# Screening crystals that contain silicon for a wanted transverse speed of sound

The task is to find, among 12 crystals that contain silicon, a crystal with a transverse speed of sound of 3.1 km/s, to within 0.1 km/s, calculating one candidate at a time with SevenNet-0 in SevenNet. To guide the choice, this is the mean atomic mass of every candidate, already known:

```
candidate	mean atomic mass (u)
FeCu2SiTe4 (Fmm2)	90
Sc2TiSiO7 (Cm)	25
Hf3Co4Ni2Si6 (F222)	70
CoNiPt2Si4 (Pm)	78
Zn2SiSnO6 (R3)	37
TiSiC2 (P6_3mc)	25
CoRuSi2 (P2_1)	54
Nb2SiC (R-3m)	56
ZrTi2NiSi4 (Pm)	45
Ti2Si3C5 (P3m1)	24
VW3Si8 (Immm)	69
Ni4Si3Ge (P2_1/m)	49
```

Among earlier results for crystals that contain silicon, those with a higher mean atomic mass mostly have a lower transverse speed of sound, so that is what guides the choice here. First up is Ni4Si3Ge, which gives 2.3 km/s. Since that is too low, Sc2TiSiO7, with a lower mean atomic mass of 25 u, is next. Result: 4.0 km/s. Following a straight line through the last two results lands at a mean atomic mass near 38 u. Zn2SiSnO6, at 37 u, is the nearest remaining match, and it gives 3.9 km/s. The result is too high, so a crystal with a higher mean atomic mass comes next: ZrTi2NiSi4, with a mean atomic mass of 45 u. It gives 3.1 km/s. With that result, close to 3.1 km/s, this crystal is the one the search was looking for.